Using GPAW with PBE, candidates among 8 crystals that contain aluminium are calculated one by one until one has a band gap of 1.4 eV, within 0.1 eV. All calculations start from structures relaxed with PBEsol. The mean atomic mass, already known, is listed for each candidate:

```
candidate,structure,mean atomic mass (u)
Al4GaSb5,Imm2,78.6
AlCo,R-3m,43.0
Al2SbP,R3m,51.7
AlSb,Cmcm,74.4
AlCoCu2,P3m1,53.3
RbKAl2F8,Cmmm,27.5
AlIn2Sb2P,P3m1,88.5
YAlGa2N4,Pm,38.9
```

For crystals that contain aluminium, earlier results link a higher mean atomic mass with a smaller band gap in most cases. Candidates are picked with this in mind.

The first calculation, for AlCo, gives 0.0 eV.

The result lies below the target. The next candidate therefore has a lower mean atomic mass: RbKAl2F8, at 27.5 u, which gives 7.2 eV.

A straight line through the last two results puts the target at a mean atomic mass of about 40.0 u. Nearest among those left is YAlGa2N4 (38.9 u), which gives 1.4 eV.

That matches. Search done after three runs.